Target: a density of states near the Fermi level of 0.436 states/eV per atom, within 0.020 states/eV per atom, from a pool of 8 films that contain hafnium. Each run covers one candidate, using PBEsol in the unnamed plane-wave code. Earlier calculations give the mean nearest-neighbour distance of each candidate, listed below.

| candidate | crystal structure | film | mean nearest-neighbour distance (Å) |
|---|---|---|---|
| ZrHfCo4Si4(010) | C2/m | 3.7 Å | 2.301 |
| Zr3Hf2C5(110) | – | 8 Å, Hf at the surface | 2.244 |
| ScHfCu2(110) | P4/mmm | 4.5 Å | 2.565 |
| ZrHfCO(11-20) | R3m | 8.1 Å | 2.177 |
| HfTi3N4(010) | C2/m | 4.6 Å | 2.051 |
| HfTa2Nb2C5(010) | Cm | 4.5 Å | 2.146 |
| HfNbCN(11-20) | R3m | 4.8 Å | 2.151 |
| ZrHfNbN3(11-20) | P3m1 | 4.8 Å | 2.150 |

Among films that contain hafnium, a larger mean nearest-neighbour distance has mostly gone with a higher density of states near the Fermi level in earlier results, and the search uses this as a guide.

1. First up is Zr3Hf2C5(110): 0.491 states/eV per atom.
2. Above target, so we choose a smaller mean nearest-neighbour distance. HfNbCN(11-20) (2.151 Å) gives 0.438 states/eV per atom.

That matches the target of 0.436 states/eV per atom, and the search among crystals stops here.